### Finding the strain along [010] under uniaxial stress that gives Al2GaSb3 (Imm2) a chosen volume per atom

PBEsol calculations in VASP 6.6.1 are used to find the strain along [010] under uniaxial stress at which the volume per atom of Al2GaSb3 (Imm2) equals 29.296 Å³ to within 0.020 Å³. Runs are available at 0, +0.75, +1.5 and +2.25 % and at no other settings.

A first calculation at +0.75 % returns 29.195 Å³. The value obtained so far is too low. Since stretching a crystal usually gives it more volume, the next run uses +2.25 %, which gives 29.398 Å³. Drawing a straight line through the last two points puts the target near +1.50 %. We run the closest available setting, +1.5 %, and obtain 29.298 Å³. The result is close enough to the target of 29.296 Å³, and no further runs are needed.